### The band gap of AlGaO3 (R3m) as a function of biaxial strain in the (0001) plane

At what biaxial strain in the (0001) plane does the band gap of AlGaO3 (R3m) reach 2.56 eV within 0.02 eV? Runs with TPSS in VASP settle this. Calculations are available only at -2, -1, 0, +1 and +2 %, so the answer must be chosen from these settings.

Starting at -2 % gives 2.86 eV. The value from the first run, made at a limiting setting, exceeds the target. The search therefore continues on the only side left, where 0 % gives 2.69 eV.

The change was in the right direction yet fell short, and +2 % is tried next, with 2.44 eV as the result. A linear estimate places the target at about +1.0 %. At +1 %, the nearest available setting, the result is 2.57 eV. With this result inside the tolerance, the search stops.